Finding the biaxial strain in the (001) plane that gives HfSiO4 (I4_1/amd) a chosen density

Here we search for the biaxial strain in the (001) plane that gives HfSiO4 (I4_1/amd) a density of 6.95 g/cm³, to within 0.01 g/cm³. The calculations are done with PBEsol, using VASP. It helps to know from the start that runs are possible only at -1, -0.5, 0, +0.5 and +1 % and at no setting in between.

As a starting point we choose 0 %, and the calculation gives 7.00 g/cm³.

Let us use what we know from physics. The current value is too high, and stretching a crystal usually lowers its density. That points us toward +0.5 %, and the calculation gives 6.95 g/cm³. Because this is within the tolerance, the search is finished after two runs.